At what biaxial strain in the (001) plane does the density of ZrVSe4 (Pc) reach 6.134 g/cm³, within 0.010 g/cm³? Calculations with LDA in CP2K 2026.2 answer this question. The settings open to calculation are -0.8, 0, +0.8 and +1.6 %.

The search starts at 0 %, where the value is 6.101 g/cm³. The current value is too low. Since stretching a crystal usually lowers its density, the setting should move accordingly. The next run uses -0.8 %. Its value is 6.155 g/cm³. The search ends without a setting that meets the tolerance. The target of 6.134 g/cm³ is bracketed by the results for -0.8 % and 0 %, which are neighbours. Of these, -0.8 % comes closest, with 6.155 g/cm³. Between the two results, a straight line meets the target near -0.49 %.